Searching crystals that contain indium for a chosen formation energy

Candidate by candidate, PBEsol calculations in the unnamed plane-wave code test 13 crystals that contain indium for a formation energy within 0.070 eV/atom of −1.079 eV/atom. The following table collects the volume per atom of each candidate, as known from earlier calculations.

| candidate | structure | volume per atom (Å³) |
|---|---|---|
| Sc3AlIn2N6 | P31m | 13.744 |
| In2SeS | P4/mmm | 23.257 |
| In2Co3Pd3Sn2 | Pmm2 | 16.851 |
| Al3InAsP3 | Pmm2 | 22.178 |
| GaIn4Sb5 | R3m | 33.420 |
| In2O3 | P-4m2 | 14.062 |
| Ta3In | P4/mmm | 18.360 |
| Li4ZnIn2Co | R3m | 15.197 |
| ScGaIn2O6 | P-6m2 | 12.146 |
| Mg2InCuS4 | I-42m | 21.622 |
| Ga2InSb3 | C222 | 30.505 |
| ScInCu2O4 | P-3m1 | 13.069 |
| InBPN | R3m | 13.729 |

The search draws on a trend in earlier results for crystals that contain indium. Those with a larger volume per atom mostly show a higher formation energy.

The search starts with Ta3In. Its formation energy is 0.028 eV/atom. Since the value lies above the target, we choose ScGaIn2O6 for its smaller volume per atom, 12.146 Å³. Its result is −2.172 eV/atom. The last two results, joined by a straight line, suggest a volume per atom of about 15.233 Å³. Among those left, Li4ZnIn2Co (15.197 Å³) fits best. Its result is −0.143 eV/atom. Drawing a straight line through the latest two points, we expect the target at a volume per atom of about 13.790 Å³. Sc3AlIn2N6, with 13.744 Å³, is the nearest choice and returns −1.108 eV/atom. The result meets the target of −1.079 eV/atom, so this crystal is the answer.